### Finding the strain along [0001] under uniaxial stress that gives AlAgS2 (P3m1) the right volume per atom

At what strain along [0001] under uniaxial stress does AlAgS2 (P3m1) arrive at a volume per atom of 17.925 Å³, give or take 0.008 Å³? The search below answers this with PBEsol calculations in Quantum ESPRESSO 7.5. Runs are available at -0.75, 0, +0.75 and +1.5 % and at no other settings.

The search begins at 0 %, where the result is 17.876 Å³. It is known that stretching a crystal usually gives it more volume. Since the value found so far is too low, the search shifts accordingly to +1.5 %, where the result is 17.983 Å³. A straight line through the last two runs reaches the target at about +0.69 %. The nearest available setting is +0.75 %, which gives 17.928 Å³. This is within the tolerance of the target value, so no further runs are needed.